The goal is to find, among 15 films with (100) faces that contain oxygen, one with an electron affinity of 3.036 eV ± 0.200 eV. Each candidate is calculated with PBEsol in VASP 6.6.1. The crystal structures were relaxed beforehand with PBE. The band gap of each candidate is known from earlier calculations:

| candidate | crystal structure | film | band gap (eV) |
|---|---|---|---|
| ScPO4(100) | I-4 | 14.3 Å | 2.837 |
| LaAl2BiO6(100) | I-42m | 10.7 Å | 2.522 |
| ZrHfO4(100) | I-4m2 | 4.0 Å | 4.453 |
| KClO3(100) | Pnma | 20.7 Å | 5.328 |
| CdSn2O3(100) | C2/m | 13.7 Å | 1.245 |
| YClO(100) | P4/nmm | 9.8 Å | 4.234 |
| HfTiO4(100) | Pmn2_1 | 7.8 Å | 3.843 |
| SnO2(100) | rutile | 9.7 Å | 1.411 |
| SiGeO4(100) | Cmmm | 12.3 Å | 2.415 |
| TiO2(100) | C2/m | 5.9 Å | 3.276 |
| Mg2Ti3O8(100) | C2/m | 4.9 Å | 2.766 |
| ZrO2(100) | P4_2/nmc | 9.0 Å | 2.855 |
| SnSiO4(100) | P-42_1m | 11.3 Å | 1.846 |
| LaVO4(100) | I4_1/amd | 7.5 Å | 3.093 |
| SrHfO3(100) | I4/mcm | 11.6 Å | 3.784 |

In earlier results for films with (100) faces that contain oxygen, the electron affinity is mostly smaller where the band gap is larger. The search relies on this within these crystals. The first candidate is TiO2(100), with an electron affinity of 4.619 eV. Too high. The next candidate, ZrHfO4(100), has a larger band gap of 4.453 eV and gives 2.949 eV. With this result, the sought crystal is found and the search is complete.